To identify the strain along [001] under uniaxial stress giving a volume per atom of 27.95 Å³ (tolerance 0.03 Å³) for NaBr (rock salt), we performed MACE-MPA-0 calculations in MACE at several settings. Runs are available at -2, -1, 0, +1 and +2 % and at no other settings.

The initial setting of +1 % results in 27.76 Å³.

The current value is too low. As stretching a crystal usually gives it more volume, the appropriate next setting is +2 %, and this yields 27.93 Å³.

With the target of 27.95 Å³ now matched within the tolerance, the search ends after two runs.